Using Quantum ESPRESSO with LDA, we calculate the minimum direct gap of one candidate at a time until one of the 11 crystals that contain arsenic comes within 0.1 eV of 1.4 eV. From earlier calculations we already know the formation energy of every candidate. These values are collected in the following table.

\begin{tabular}{lrr}
\hline
candidate & structure & formation energy (eV/atom) \\
\hline
B3AsPN & P3m1 & -0.13 \\
K5AuAsP & P6\_3mc & -0.45 \\
Ga2AsP & I-42d & -0.36 \\
GaIn7As2P6 & Pm & -0.22 \\
Al4AsP3 & R3m & -0.56 \\
Al4GaAs5 & Imm2 & -0.43 \\
AlGaInAs3 & P3m1 & -0.30 \\
In7BAs2P6 & Pm & -0.11 \\
In4AsP3 & R3m & -0.21 \\
Ga2AsP & R3m & -0.35 \\
AlGa4As5 & R3m & -0.34 \\
\hline
\end{tabular}

The search is guided by a trend seen in earlier results for crystals that contain arsenic, where a higher formation energy mostly goes with a smaller minimum direct gap. We start with Al4AsP3. Its minimum direct gap is 2.1 eV. Too high. We therefore choose Al4GaAs5, with a higher formation energy of -0.43 eV/atom, and obtain 1.4 eV. This crystal meets the target of 1.4 eV within the tolerance, so it is the one we were looking for. The search took two runs.